One of 9 crystals that contain molybdenum is to be identified whose formation energy comes to −0.531 eV/atom, within 0.030 eV/atom. The candidates are calculated in turn with r2SCAN in VASP. From earlier calculations, the volume per atom of the candidates is as follows.

| candidate | volume per atom (Å³) |
|---|---|
| TiMo3N4 (P2/m) | 9.908 |
| MoSnTe4 (P2/m) | 30.011 |
| TaMoN2 (P6_3/mmc) | 10.399 |
| Zr2Mo2C3N (R-3m) | 11.556 |
| Pd3W2MoSi3 (I4mm) | 14.447 |
| TaMo3 (P4/mmm) | 16.190 |
| MgMoN2 (P3m1) | 9.903 |
| HfNbRu2Mo4 (P4/mmm) | 15.869 |
| Nb2MoN3 (P-3m1) | 10.539 |

Among crystals that contain molybdenum, a larger volume per atom has mostly gone with a higher formation energy in earlier results, and the choice is made accordingly.

The first candidate is TiMo3N4, whose formation energy comes out as −0.850 eV/atom. Since the value is too low, the search moves to a larger volume per atom and takes HfNbRu2Mo4 (15.869 Å³), which yields 0.080 eV/atom. A straight line through the last two results places the target at a volume per atom of about 11.953 Å³. Of the remaining candidates, Zr2Mo2C3N comes nearest (11.556 Å³), and it gives −0.567 eV/atom. The result falls short of the target. The next candidate is therefore Pd3W2MoSi3, whose volume per atom is larger at 14.447 Å³. Its result is 0.013 eV/atom. For the target of −0.531 eV/atom, the required volume per atom lies between 11.556 Å³ and 14.447 Å³, as follows from the results collected and the rule applied in the search. No untried candidate has a volume per atom within these bounds, so the search closes with no match. The closest result was that of Zr2Mo2C3N, −0.567 eV/atom.